Here, 11 crystals of space group P3m1 are candidates for a transverse speed of sound of 1.339 km/s, with a tolerance of 0.050 km/s. Their transverse speeds of sound are calculated singly with PET-MAD-S 1.6, run in UPET 0.3.1, until one fits. The table below lists the candidates together with their mean nearest-neighbour distance, as obtained in earlier calculations.

```
candidate    mean nearest-neighbour distance (Å)
MgZnCd2S4                                   2.43
Zn2Cd2SeS3                                  2.40
MgCdHgS3                                    2.50
Hg4TeSe2S                                   2.66
Na2InBr2Cl                                  2.97
HfTiVN3                                     2.13
Al3In3Sb4N2                                 2.35
Zn2TeS                                      2.42
BaCd2TeC                                    2.61
Ga3As2P                                     2.41
Zn2CdHg3S6                                  2.44
```

The choice of candidates is guided by a trend seen in earlier results for crystals of space group P3m1, in which a larger mean nearest-neighbour distance is mostly accompanied by a lower transverse speed of sound.

For Zn2Cd2SeS3, the first crystal examined, the result is 2.153 km/s.

The last result lies above the target, which points to a crystal with a larger mean nearest-neighbour distance. BaCd2TeC, at 2.61 Å, produces 2.018 km/s.

Since the value is too high, the next candidate should have a larger mean nearest-neighbour distance. Hg4TeSe2S, with 2.66 Å, gives 1.314 km/s.

The result identifies this crystal as the one sought, which concludes the search.